The goal is to find the share of Se replaced by S that gives SnSe (rock salt) a density of 5.226 g/cm³, within 0.050 g/cm³. Calculations with SevenNet-0 in SevenNet are used for this. We were limited to runs at 0, 25, 50, 75 and 100 %.

The search begins at 50 %. Here the result is 5.474 g/cm³.

The first result is too high. It is not yet clear which way to go. To find out, a run at 25 % follows. It gives 5.695 g/cm³.

A linear estimate from the last two runs puts the target near 78 %. The closest setting I can use is 75 %. The result there is 5.243 g/cm³.

The result matches 5.226 g/cm³ within the tolerance. So the search stops after three runs.